## Finding the strain along [001] under uniaxial stress that gives Hf2Ti3N5 (C2/m) a chosen density

I wanted to know at which strain along [001] under uniaxial stress the density of Hf2Ti3N5 (C2/m) reaches 8.92 g/cm³, within 0.01 g/cm³. I answered this with calculations using PET-OMat-S in UPET 0.3.1. I can only run the calculation at the following settings: 0, +0.75, +1.5 and +2.25 %.

My first run was at 0 %, and the result is 8.98 g/cm³. So far the value is too high. Since stretching a crystal usually lowers its density, I moved to +0.75 %, which gives 8.95 g/cm³.

Drawing a straight line through the last two points puts the target at about +1.50 %. At +1.5 %, the closest available setting, the result is 8.92 g/cm³. This is within the tolerance, so I ended the search here.